Finding the pressure that gives RuP2 (Pnnm) a set band gap

Goal: a band gap of 0.40 eV ± 0.01 eV for RuP2 (Pnnm), by varying the pressure. Calculations: PBE, FLEUR. Each structure was first relaxed with PBEsol. The search is restricted to the settings 0, 4, 8 and 12 GPa.

The first run, at 0 GPa, gives 0.49 eV. With the extreme setting the value is too high, which leaves settings on one side only. 4 GPa comes next and gives 0.46 eV.

A straight line through the last two runs reaches the target near 12.0 GPa. The nearest available setting, 12 GPa, gives 0.40 eV. The result is close enough to 0.40 eV, so the search is complete after three runs.